## The net spin moment per atom we want: a search through sheets that contain vanadium

You want to know which of 8 sheets that contain vanadium comes to a net spin moment per atom of 0.147 μB, give or take 0.008 μB. I work through them one at a time with LDA (VWN) in FLEUR. These values use structures that I first relax with PBE+D3(BJ).

The density of states near the Fermi level of each candidate is known from earlier calculations and appears in the table below.

```
candidate                           form  DOS within 0.2 eV of the Fermi level (states/eV per atom)
TiVS4                           2 layers                                                       0.60
TaVTe4                      single layer                                                       0.66
VSe2                            4 layers                                                       0.77
HfVTe4                          2 layers                                                       0.58
VTe2       parallel, Te over a deeper Te                                                       0.84
VAsBr                           2 layers                                                       1.03
HfVS4                           2 layers                                                       0.55
TiVTe4                      single layer                                                       0.70
```

Earlier results for sheets that contain vanadium show that those with a higher density of states near the Fermi level mostly have a smaller net spin moment per atom, and I use that to guide the choice.

1. My first calculation is for VAsBr and gives 0.000 μB.
2. Too low, so I move to a lower density of states near the Fermi level. VSe2 has 0.77 states/eV per atom and comes out at 0.000 μB.
3. The value is too low. Next is HfVS4, with a lower density of states near the Fermi level of 0.55 states/eV per atom, and it gives 0.151 μB.

This meets the target 0.147 μB within the tolerance, and the search ends with this crystal.